Which biaxial strain in the (10-10) plane gives Se (P3_221) a band gap of 1.210 eV? A result within 0.010 eV counts as a hit. Runs are made with HSE06 in VASP. Structure relaxation was done separately, with PBE+D3(BJ). Only a fixed set of settings is available. These are -1.6, -0.8, 0, +0.8 and +1.6 %.

We start at 0 %. The result is 1.078 eV. The value falls short of the target. A second run is needed to see the trend. At +1.6 % we get 0.950 eV. A linear estimate from the last two runs points to about −1.65 %. We take the nearest setting, −1.6 %. The result is 1.205 eV. The value lies within the tolerance. We stop after three runs.